The band gap of Li3Sb (P6_3/mmc) depends on the biaxial strain in the (0001) plane. We look for the biaxial strain in the (0001) plane at which it equals 0.46 eV, within 0.01 eV. All runs use PBEsol in VASP. The allowed settings are 0, +1.2, +2.4 and +3.6 %, and no others.

The first run is at 0 %. It gives 0.39 eV. A first result below the target at the outermost setting leaves only one direction open. The search therefore turns to +2.4 % and finds 0.52 eV. A straight line through the last two runs reaches the target at about +1.3 %. The nearest available setting is +1.2 %. It gives 0.46 eV. That is close enough to 0.46 eV. No further run is needed.

The table that follows repeats each run described above. The runs are given in the order in which they were made.

| strain (%) | band gap (eV) |
|---|---|
| 0 | 0.39 |
| 2.4 | 0.52 |
| 1.2 | 0.46 |